### Controlling the volume per atom of Cd2TeS (P3m1) by share of S replaced by Se

For Cd2TeS (P3m1), we seek the share of S replaced by Se at which the volume per atom comes to 29.8 Å³ within 0.1 Å³, using PBEsol calculations in SIESTA. Calculations are available only at 0, 25, 50, 75 and 100 %, so the answer must be chosen from these settings.

In the first run, at 25 %, the value obtained is 29.3 Å³. With the value below the target and no slope available from one run, a second run is made at 50 %, giving 29.8 Å³. This meets the target of 29.8 Å³ within the tolerance, and no further runs are needed.